For LaNbSe4 (P-4m2), the pressure is varied until the calculated lattice parameter a equals 4.5963 Å within 0.0050 Å. All runs use PBEsol in SIESTA. Calculations are available only at the following settings: 0, 1.5, 3 and 4.5 GPa.

The search begins at 0 GPa, which gives 4.6349 Å. The value so far is too high. Since pressure usually shortens the lattice parameters, the next run uses 3 GPa, which gives 4.5813 Å. A straight line through the last two runs reaches the target at about 2.2 GPa. The nearest available setting is 1.5 GPa, which gives 4.6071 Å. No setting is found. The target of 4.5963 Å falls between the results of 1.5 GPa and 3 GPa, which are adjacent settings, and neither is within the tolerance. The result for 1.5 GPa, 4.6071 Å, is the closer of the two. Linear interpolation gives about 2.1 GPa as the setting that would meet the target.